Selecting the biaxial strain in the (100) plane for a given density in NiPdPt2Si4 (Pm)

Calculations with MACE-MPA-0 in MACE are used to find the biaxial strain in the (100) plane at which the density of NiPdPt2Si4 (Pm) matches 9.83 g/cm³, with a tolerance of 0.02 g/cm³. Runs were possible at -2, -1, 0, +1 and +2 % only, and the discussion below is confined to these settings.

A first run is made at 0 %, yielding 9.63 g/cm³. At -2 %, the calculation gives 9.82 g/cm³. This setting was selected because the preceding value was too low and because stretching a crystal usually lowers its density. This lies within the tolerance, and the search therefore ends after two runs.